Setting the density of HfSi2SnO8 (P2) through the choice of biaxial strain in the (010) plane

We seek the biaxial strain in the (010) plane at which the density of HfSi2SnO8 (P2) reaches 6.01 g/cm³ within 0.01 g/cm³, using calculations with PET-OMAD-S in UPET 0.3.1. The accessible settings are limited to -1, 0, +1 and +2 %.

A first run at 0 % gives 6.07 g/cm³.

As stretching a crystal usually lowers its density and the result so far is too high, the search moves to +1 %, giving 6.01 g/cm³. The target of 6.01 g/cm³ is thus met within tolerance, after two runs.